Searching crystals that contain zirconium for a target maximum zone-centre phonon frequency without LO shift

The aim is a maximum zone-centre phonon frequency without LO shift of 249.0 cm⁻¹ (within 20.0 cm⁻¹) among 11 crystals that contain zirconium. PET-OMat-S+D3(BJ) calculations in UPET 0.3.1 treat one candidate at a time. As a starting point, the table below gives the mean nearest-neighbour distance of each candidate from earlier calculations.

```
candidate,structure,mean nearest-neighbour distance (Å)
ZrHfSe4,I-4m2,2.64
ZrTiSe2S2,P3m1,2.53
Zr2I3Br3,Pm,2.77
ZrHfP2Cl2,Pm,2.56
ZrPI,P3m1,2.69
Zr3Si3N8,R-3m,1.98
ZrHf2Se2S4,P3m1,2.57
ZrHfSe2S2,P3m1,2.59
Li8ZrO6,R-3,1.91
ZrVSnS6,P3m1,2.50
ZrPtSi,half-Heusler,2.63
```

Within crystals that contain zirconium, previous results link a larger mean nearest-neighbour distance mostly to a lower maximum zone-centre phonon frequency without LO shift. The next candidate is chosen with this in mind. For ZrHfSe2S2, the first candidate, the calculated maximum zone-centre phonon frequency without LO shift is 327.2 cm⁻¹. Since the value is too high, ZrPI is tried next, having a larger mean nearest-neighbour distance of 2.69 Å. It yields 299.3 cm⁻¹. A larger mean nearest-neighbour distance is needed, and Zr2I3Br3 (2.77 Å) is calculated next, returning 238.8 cm⁻¹. This crystal is the one sought, and the search ends after three runs.